This search uses PBEsol in SIESTA 5.4.2 to find the biaxial strain in the (001) plane at which LiInTe2 (I-42d) reaches a volume per atom of 33.59 Å³ within 0.05 Å³. The calculations can only be run at the following settings: 0, +1.5, +3 and +4.5 %.

A first run at +1.5 % returns 33.29 Å³. The result so far is too low. Since stretching a crystal usually gives it more volume, the next setting should lie on the side that corrects this, so we ran +3 %, which gave 33.62 Å³.

This result meets the target within the tolerance, so we stopped the search at this point. An interpolation between the runs suggests that about +2.86 % would give exactly 33.59 Å³.